The formation energy of AlGaIn4As6 (Cm) as a function of share of As replaced by P, with a search for a target value

Here I determine, with PBE calculations in Quantum ESPRESSO 7.5, the share of As replaced by P at which AlGaIn4As6 (Cm) has a formation energy of -0.311 eV/atom within 0.003 eV/atom. Only the settings 0, 16.7, 66.7, 83.3 and 100 % can be calculated here.

My first run is at 83.3 % and yields -0.305 eV/atom. This is above the target, and one run does not show which way to move. A second run at 16.7 % gives -0.284 eV/atom. I turn to the other side with 100 %, as the last step went the wrong way. This gives -0.319 eV/atom. The search ends without a match. The target, -0.311 eV/atom, falls between the results for the neighbouring settings 83.3 % and 100 %, and neither result is within the tolerance. My best run is 83.3 %, with -0.305 eV/atom. A linear estimate between the two gives about 90 %.